Target: a maximum atomic spin moment of 1.701 μB (tolerance 0.010 μB) for Au (fcc), to be reached by adjusting the share of Au replaced by Co. Method PBE, code unnamed. Only the settings 25, 50, 75 and 100 % are available for runs.

Run 1, at 50 %: 1.807 μB. Since one run cannot show the direction, and the value is above the target, the next run is at 75 %. It yields 1.803 μB. Still short of the target in the same direction, so the next run is at 100 %. It gives 1.707 μB. This is within the tolerance, and the search ends after three runs.